Searching crystals that contain gallium for a chosen formation energy

In this example we search among 15 crystals that contain gallium. The goal is a formation energy of −0.378 eV/atom, within 0.020 eV/atom. We run PET-OMAD-S calculations in UPET 0.3.1, one candidate after another.

We already know the mean atomic mass of each candidate. They are shown in the table below.

| candidate | mean atomic mass (u) |
|---|---|
| GaAlN2 (Ima2) | 31.2 |
| AlGa3As2P2 (Cm) | 56.0 |
| AlGa2Sb3 (P6_3mc) | 88.6 |
| Al2GaSbAs2 (I-4m2) | 65.9 |
| Ga2BP3 (P3m1) | 40.5 |
| Ga2Tl2Te2SeS (Pm) | 114.3 |
| Ga3In2SbAs4 (Cm) | 86.0 |
| AlGa2InAs4 (P-42m) | 72.6 |
| GaInSbAs (Ima2) | 95.3 |
| Al4GaInAs2P4 (C2) | 47.2 |
| Ga4In3As7 (R3m) | 82.0 |
| Ga4CdBi4S (R3m) | 125.9 |
| Al3Ga3As2N4 (Cm) | 41.3 |
| Ga4SbAsP2 (Cm) | 67.2 |
| GaIr2Sb (P-6m2) | 144.0 |

Here is a useful pattern from earlier results. Among crystals that contain gallium, the formation energy is mostly higher when the mean atomic mass is higher. This guides the search. Let us begin with Ga3In2SbAs4. Its formation energy is −0.217 eV/atom. The value lies above the target. The next candidate should have a lower mean atomic mass. Al2GaSbAs2 has 65.9 u, and it gives −0.263 eV/atom. This result is too high. So we pick a crystal with a lower mean atomic mass. We choose AlGa3As2P2, whose mean atomic mass is 56.0 u. It gives −0.378 eV/atom. This crystal fits. The search is over.